## TiFe2Sn (Heusler): finding the biaxial strain in the (001) plane that gives a chosen volume per atom

Which biaxial strain in the (001) plane brings the volume per atom of TiFe2Sn (Heusler) to 13.191 Å³, within 0.020 Å³? Calculations with PBEsol, carried out in GPAW, settle this. Calculations can be run only at the settings -1, -0.5, 0, +0.5 and +1 %.

The first run, at 0 %, gives 13.284 Å³.

The value so far is too high. It is known that stretching a crystal usually gives it more volume. The next setting is therefore -1 %, on the side this points to. It gives 13.119 Å³.

A straight line through the last two runs reaches the target at about -0.56 %. The nearest available setting is -0.5 %, and it gives 13.201 Å³.

This value is close enough to the target of 13.191 Å³. No further run is needed.